The task is to find, among 11 crystals of space group R-3m, one whose density is 6.875 g/cm³, within 0.200 g/cm³. Candidates are calculated one after another with AM05 in VASP.

The mean atomic mass of each candidate is already known and listed below:

| candidate | mean atomic mass (u) |
|---|---|
| Y2Al3N5 | 33 |
| Sn2SeS | 87 |
| TiAl | 37 |
| Sc3GaN4 | 33 |
| ZrSn3S8 | 59 |
| ZnPbS2 | 84 |
| SnPbSe2 | 121 |
| Ti2CN | 30 |
| Ti3Co4Cu | 55 |
| CdHgS2 | 94 |
| BaCaO2 | 52 |

For crystals of space group R-3m, earlier results show that the density is mostly higher where the mean atomic mass is higher. We let this guide the search.

First up is ZrSn3S8, which gives 4.143 g/cm³. The result is below the target, which points to a crystal with a higher mean atomic mass. For SnPbSe2, with a mean atomic mass of 121 u, the value obtained is 7.312 g/cm³. The last value is too high. A lower mean atomic mass points to CdHgS2, at 94 u, which gives 7.731 g/cm³. Contrary to the rule of thumb, CdHgS2 takes us further from the target. The mean atomic mass is clearly not the only factor, and we continue. A lower mean atomic mass is needed after this high result, and ZnPbS2, at 84 u, is calculated next, giving 6.835 g/cm³. This is the crystal we were looking for, so the search ends here.